Target: a volume per atom of 9.32 Å³ for Mg2ZnO3 (Immm), within 0.01 Å³. Variable: biaxial strain in the (010) plane. Method: PET-OMAD-S in UPET 0.3.1. The settings at which a run can be performed are -2.4, -1.6, -0.8 and 0 %, and no intermediate values are available.

Starting point: 0 %, with a result of 9.49 Å³. The current value is too high. Since stretching a crystal usually gives it more volume, the next run moves to -0.8 %, which gives 9.40 Å³. By a linear estimate through the last two points, the target lies at about -1.51 %. The next run uses -1.6 % and yields 9.32 Å³. With this result inside the tolerance of the target, the search is complete.